The task is to find, among 11 films with (100) faces, one with an ionisation energy of 5.99 eV, give or take 0.04 eV. Each candidate is calculated in turn with LDA in PySCF 2.15.1. The crystal structures were relaxed beforehand with PBEsol. The band gap of every candidate is known from previous calculations. Here they are.

| candidate | crystal structure | film | band gap (eV) |
|---|---|---|---|
| Ge2SnPb(100) | Pmn2_1 | 4.4 Å | 0.341 |
| Al5As4P(100) | Imm2 | 8.0 Å | 1.200 |
| In2PN(100) | – | 8 Å, P at the surface | 0.821 |
| Al2InAsP2(100) | Imm2 | 8.0 Å | 1.265 |
| PbTe(100) | NiAs type | 8.9 Å | 0.508 |
| Pb2SeS(100) | Pmn2_1 | 4.3 Å | 1.434 |
| Si4C(100) | I-4m2 | 3.5 Å | 0.208 |
| CdHgS2(100) | Pmn2_1 | 8.3 Å | 1.314 |
| In4AsPN2(100) | – | 8 Å, As at the surface | 0.866 |
| In2SeS(100) | Pmn2_1 | 4.0 Å | 1.134 |
| GePbSeS(100) | Pmn2_1 | 6.1 Å | 0.428 |

Among films with (100) faces, a larger band gap usually goes with a higher ionisation energy. The search uses this as a guide.

We start with In2SeS(100). The calculation gives 5.69 eV. This is below the target. A candidate with a larger band gap should help, and CdHgS2(100) has one, at 1.314 eV. Its result is 6.01 eV. That result is close enough to the target of 5.99 eV. The search ends with this crystal.